To find which of 11 crystals that contain sulfur has a maximum zone-centre phonon frequency without LO shift of 275 cm⁻¹ within 20 cm⁻¹, candidates are calculated singly with SevenNet-0 in SevenNet 0.13.0. Earlier calculations give the volume per atom for every candidate, as listed below.

| candidate | volume per atom (Å³) |
|---|---|
| NbSbS4 (Cmmm) | 23.896 |
| La2CuS4 (I4/mmm) | 21.864 |
| WS3 (ReO3 type) | 25.305 |
| La4TeSO4 (Cmmm) | 21.330 |
| Rb2PbSeSO6 (R-3m) | 19.174 |
| Bi4TeSO4 (Cmmm) | 19.450 |
| ThS2 (Pnma) | 22.617 |
| Mg2SeSO8 (Amm2) | 12.143 |
| ScGa3Ge2S8 (C222) | 20.356 |
| TaSO (Cmmm) | 15.375 |
| HfTiSO (P3m1) | 13.748 |

For crystals that contain sulfur, earlier results link the volume per atom to the maximum zone-centre phonon frequency without LO shift: where the volume per atom is larger, the maximum zone-centre phonon frequency without LO shift is mostly lower. The choice of candidates follows this.

For Mg2SeSO8, the first candidate, the maximum zone-centre phonon frequency without LO shift comes out as 1129 cm⁻¹. With the value too high, the next candidate is WS3, with a larger volume per atom (25.305 Å³). It yields 288 cm⁻¹. This is the crystal that was looked for, and the search ends.